## Matching a desired band gap within a set of crystals that contain silicon

In this example we ask which of 12 crystals that contain silicon has a band gap of 3.012 eV, within 0.200 eV. The band gap is calculated for one candidate at a time, using HSE06 in VASP. The geometry of each crystal was fixed in advance by a relaxation with PBEsol. We already know the mean atomic mass of all candidates. It is listed below.

```
candidate     structure  mean atomic mass (u)
Si3Sn              P3m1                  50.7
Mg2SiSnN4         I-42m                  31.4
SnSiO4           P2_1/c                  35.1
Si2GeN4           I-42d                  26.4
HfTiSi2O8         I-4m2                  34.2
Au2HgSiTeSe3         Cm                 123.4
ZnSi2GeO7            C2                  27.8
CaMgSiCO6            R3                  20.0
Si2GeN4              Pm                  26.4
Si4GeSnN8            Pm                  29.7
ZrSiO4            F-43m                  30.6
Si2SnN4          P2_1/m                  33.0
```

To choose among the candidates, we can draw on earlier results for crystals that contain silicon. In these, crystals with a higher mean atomic mass mostly have a smaller band gap.

The first candidate is Si2GeN4 (I-42d), with a calculated band gap of 4.750 eV. Because this is too high, the next run is for Si3Sn, a crystal with a higher mean atomic mass (50.7 u). It yields 0.557 eV. If we draw a straight line through the last two results, we expect the target near a mean atomic mass of 36.5 u. The closest remaining crystal is SnSiO4 (35.1 u), which yields 3.994 eV. At this point the search has no crystal to propose. With 3.012 eV as the goal, the results so far and the rule we followed indicate a mean atomic mass between 35.1 u and 50.7 u for the wanted crystal. None of the remaining candidates has a value in that range. For reference, the closest result was that of SnSiO4, at 3.994 eV.